The question is at which biaxial strain in the (0001) plane the volume per atom of HfTaC2 (R-3m) reaches 11.67 Å³, within 0.01 Å³. Calculations with PBE in VASP answer it. No runs can be made at settings other than -1.5, -1, -0.5 and 0 %.

Run 1: 0 %. Result: 11.84 Å³. The current value is too high. It is known that stretching a crystal usually gives it more volume. The next setting is chosen on that basis. The run uses -0.5 %. It gives 11.76 Å³. The last two results define a straight line. It meets the target near -1.06 %. The next run is at -1 %, the nearest available setting, and gives 11.67 Å³. This matches the target of 11.67 Å³ closely enough. The search ends.